The density of PbF2 (fluorite) and the share of Pb replaced by Ba needed to hit the target

To see where the density of PbF2 (fluorite) comes to 6.4 g/cm³ within 0.1 g/cm³, I varied the share of Pb replaced by Ba and calculated each case with PBEsol in VASP 6.6.1. Runs are possible only at 0, 25, 50, 75 and 100 %.

Starting at 100 %, I got a value of 5.1 g/cm³. The value from my first run was too low, and that run had used the last setting available in that direction. That left one side only, so I tried 75 % and got 5.7 g/cm³.

A straight line through the last two runs reaches the target at about 46 %. The nearest setting I could use was 50 %, and it gave 6.4 g/cm³. That falls within the tolerance, so I did not need further runs. It took three runs in all.